There are 15 films with (100) faces that contain oxygen to choose from. The aim is an ionisation energy of 7.28 eV, within 0.10 eV. Candidates are calculated one after the other with PBEsol in CP2K 2026.2. The geometries come from an earlier relaxation with PBE, a separate method. The band gap of every candidate is known from earlier calculations. It is shown below.

```json
[
  {"candidate": "BaSrZrHfO6(100)", "crystal structure": "I-4", "film": "8.8 Å", "band gap (eV)": 3.545},
  {"candidate": "PbSbClO2(100)", "crystal structure": "Cmcm", "film": "8.5 Å", "band gap (eV)": 1.331},
  {"candidate": "LaCuSeO(100)", "crystal structure": "P4/nmm", "film": "4.1 Å", "band gap (eV)": 1.163},
  {"candidate": "MgCu2O3(100)", "crystal structure": "Pmmn", "film": "8.1 Å", "band gap (eV)": 0.150},
  {"candidate": "Mg5ZnO6(100)", "crystal structure": "C2/m", "film": "6.4 Å", "band gap (eV)": 2.891},
  {"candidate": "Al2O3(100)", "crystal structure": "C2/m", "film": "17.4 Å", "band gap (eV)": 4.090},
  {"candidate": "YNbO4(100)", "crystal structure": "P2_1", "film": "10.4 Å", "band gap (eV)": 2.873},
  {"candidate": "ZrO2(100)", "crystal structure": "Pca2_1", "film": "10.6 Å", "band gap (eV)": 3.665},
  {"candidate": "HfTiO4(100)", "crystal structure": "C2/m", "film": "10.3 Å", "band gap (eV)": 2.309},
  {"candidate": "NaTaO3(100)", "crystal structure": "Cmcm", "film": "3.6 Å", "band gap (eV)": 3.005},
  {"candidate": "MgSiO3(100)", "crystal structure": "C2/m", "film": "18.8 Å", "band gap (eV)": 4.249},
  {"candidate": "Sr2TiSnO6(100)", "crystal structure": "I4/m", "film": "8.5 Å", "band gap (eV)": 2.314},
  {"candidate": "SiO2(100)", "crystal structure": "P2_1", "film": "4.4 Å", "band gap (eV)": 5.308},
  {"candidate": "ScAlO3(100)", "crystal structure": "C2/m", "film": "10.6 Å", "band gap (eV)": 2.832},
  {"candidate": "InBiO3(100)", "crystal structure": "Pnma", "film": "6.1 Å", "band gap (eV)": 1.730}
]
```

Earlier results for films with (100) faces that contain oxygen show a pattern. Those with a larger band gap mostly have a higher ionisation energy. This guides our choice among them.

We start with YNbO4(100). The calculation gives 6.90 eV.

This result is too low. A crystal with a larger band gap is tried next. That is BaSrZrHfO6(100), with a band gap of 3.545 eV. It gives 5.77 eV.

Against the rule of thumb, BaSrZrHfO6(100) moved the value away from the target. The band gap is therefore not the only thing that matters. The search proceeds. Since the result is too low, the next candidate has a larger band gap. It is SiO2(100), whose band gap is 5.308 eV. The calculation gives 8.36 eV.

A straight line through the last two results puts the target at a band gap of about 4.573 eV. Among the remaining candidates, MgSiO3(100) comes nearest, at 4.249 eV. It gives 7.73 eV.

Drawing a straight line through the two latest results gives a band gap of about 3.493 eV. The nearest candidate left is ZrO2(100), with a band gap of 3.665 eV. Its result is 7.22 eV.

The value for ZrO2(100) is 7.22 eV. This meets the target of 7.28 eV.